The aim is to find, among 12 crystals that contain niobium, one with a density of states near the Fermi level of 1.488 states/eV per atom to within 0.050 states/eV per atom. Candidates are calculated one after another using revPBE in PySCF 2.15.1. The calculations start from structures previously relaxed with PBEsol. The table below gives the mean atomic mass of each candidate, which is available in advance.

| candidate | mean atomic mass (u) |
|---|---|
| TaNbN2 (Pmm2) | 75 |
| Nb3Ga (Pm-3n) | 87 |
| TiNbRhMo (F-43m) | 85 |
| ZrNbN2 (Pmm2) | 53 |
| Ta2NbRu3 (P4/mmm) | 126 |
| NbC (P6_3mc) | 52 |
| Nb3W (Pmma) | 116 |
| NbVN2 (Pmm2) | 43 |
| TiNbRuMo (F-43m) | 84 |
| NbRuN2 (Pmm2) | 55 |
| NbC (rock salt) | 52 |
| Nb3Au (Pm-3n) | 119 |

Guided by earlier results for crystals that contain niobium, in which a higher mean atomic mass mostly came with a higher density of states near the Fermi level, the search picks its candidates accordingly.

The search starts with NbRuN2, whose density of states near the Fermi level is found to be 0.499 states/eV per atom. Since the result falls short of the target, the next candidate is Nb3Au, with a higher mean atomic mass of 119 u. Its result is 1.439 states/eV per atom. Since its value falls within the tolerance, this crystal is the one sought.